The goal is to find, among 9 crystals of space group F-43m, a crystal with a density of 4.0 g/cm³. A deviation of 0.2 g/cm³ is accepted. The density of each candidate is computed separately with optB88-vdW in CP2K.

The table below lists the mean atomic mass of each candidate, which is already known.

```
candidate   mean atomic mass (u)
BaCaZrHfO6                    54
TiAlCuW                       81
Li2GaAu                       70
PtTeS                        118
ReTeS                        115
TiAlRuW                       90
CsKNaYCl6                     50
CsRbNaYCl6                    54
CsNaYTlCl6                    66
```

Among crystals of space group F-43m, a higher mean atomic mass mostly goes with a higher density. The search uses this rule to choose the next candidate.

The search begins with CsKNaYCl6, which gives a density of 2.7 g/cm³.

The target is higher than this result. A candidate with a higher mean atomic mass is therefore chosen. CsNaYTlCl6, at 66 u, gives 3.7 g/cm³.

The target is estimated at a mean atomic mass of about 71 u by a straight line through the last two points, and Li2GaAu, with 70 u, is the closest remaining choice. It gives 7.7 g/cm³.

The search does not find the wanted crystal. Its mean atomic mass is expected between 66 u and 70 u, according to the results and the guiding rule. No untried candidate has a mean atomic mass in that interval. The best result so far belongs to CsNaYTlCl6, with 3.7 g/cm³. This conclusion rests on three runs in total.